We seek the pressure at which Ba2ZrTiO6 (Pmm2) has a minimum direct gap of 2.62 eV (tolerance 0.01 eV). The minimum direct gap is calculated with PBE, using the unnamed code. Only 0, 3, 6, 9 and 12 GPa may be used as settings for the runs.

At 0 GPa the result is 2.77 eV. The first run, at the outermost setting, gave a value that is too high. With that, the search can only move in one direction. Next comes 3 GPa, with a result of 2.76 eV.

Continuing in the same direction, at 9 GPa the result is 2.69 eV. A straight line through the two latest results meets the target near 15.0 GPa, so the next run is at 12 GPa: 2.62 eV. The result agrees with the target of 2.62 eV within the tolerance, so no further runs are needed.